How the pressure is chosen to give ScCu3Se3 (R-3) a wanted band gap

At which pressure does the band gap of ScCu3Se3 (R-3) come to 1.66 eV, within 0.01 eV? This is found out here by a series of calculations with HSEsol, carried out in VASP 6.6.1. A different method, r2SCAN, had been used to relax the crystal structures before these calculations were made. For this question, the settings at which runs can be carried out are 0, 5, 10 and 15 GPa, and no others.

To begin with, a calculation is made at 15 GPa. It gives 1.41 eV. The search was started at an extreme setting, and the result came out too low. Only one direction is left open. With 10 GPa, the next run yields 1.49 eV. If a straight line is drawn through the last two results, the target is reached at about -0.6 GPa. The run is made at the nearest available setting, 0 GPa, and gives 1.66 eV. This is within the tolerance, so the search is complete.